To find the thickness of a film with (100) faces at which MgZnO2 (Ama2) has an electron affinity of 3.53 eV (within 0.01 eV), I ran a series of PBE calculations in VASP 6.6.1. Calculations can only be run at the following settings: 4.9, 8.2, 11.5 and 14.8 Å.

At 8.2 Å, the calculation gives 3.72 eV. That is too high, and a single run does not show which way to go, so the next run was at 14.8 Å. It gave 3.80 eV. Since the previous step went the wrong way, 4.9 Å was tried next and gave 3.53 eV. With the result inside the tolerance, the search stops at this point.

The full set of runs, in the order in which they were carried out, is given below.

| thickness (Å) | electron affinity (eV) |
|---|---|
| 8.2 | 3.72 |
| 14.8 | 3.80 |
| 4.9 | 3.53 |